At which number of layers does B4PN3 (R-3m) reach a band gap of 3.7 eV, within 0.1 eV? We answer this with r2SCAN+D3(BJ) calculations in VASP. Any run has to use one of 1, 2, 3 and 5 layers.

The first run, at 5 layers, gives 3.0 eV.

Since the opening run used a limiting setting and its value was too low, only one side is left to try. Running 2 layers next gives 3.3 eV.

Still short of the target, though in the right direction, we continue to 1 layer and get 3.7 eV.

The target of 3.7 eV is thus met within the tolerance after three runs.